## Targeting a given Young's modulus within crystals that contain cadmium

Which of 9 crystals that contain cadmium has a Young's modulus of 153.82 GPa within 5.00 GPa? To answer this, the Young's modulus was calculated candidate by candidate using SevenNet-l3i5+D3(BJ) in SevenNet. The volume per atom of each candidate, taken from earlier calculations, is listed below.

```
candidate           volume per atom (Å³)
CdPdO3 (Cc)                        13.59
MgZn2Cd3Te6 (P3m1)                 32.34
InCdAgSe3 (Cc)                     28.13
Cd3Hg4Se3S4 (R3m)                  27.22
Zn2Cd2TeSe2S (R3m)                 26.15
Cs3CdCl5 (I4/mcm)                  35.72
Mg2CdO3 (P2_1/m)                   10.67
Mg3Cd3Se2S4 (Cm)                   19.63
ZnCdSe2 (R3m)                      25.63
```

The choice of candidates relied on earlier results for crystals that contain cadmium, in which the Young's modulus is mostly lower where the volume per atom is larger.

For MgZn2Cd3Te6, the first candidate, the calculated Young's modulus is 33.18 GPa. Since the value falls short of the target, CdPdO3 was taken next because of its smaller volume per atom of 13.59 Å³. The result is 48.40 GPa. The value lies below the target. Mg2CdO3, whose volume per atom is smaller at 10.67 Å³, was calculated next and gives 197.67 GPa. The search was stopped after three runs. According to the results so far and the rule used to select candidates, the sought crystal should have a volume per atom in the range 10.67 Å³ to 13.59 Å³. No untried candidate lies in this range, and the closest value obtained was 197.67 GPa, for Mg2CdO3.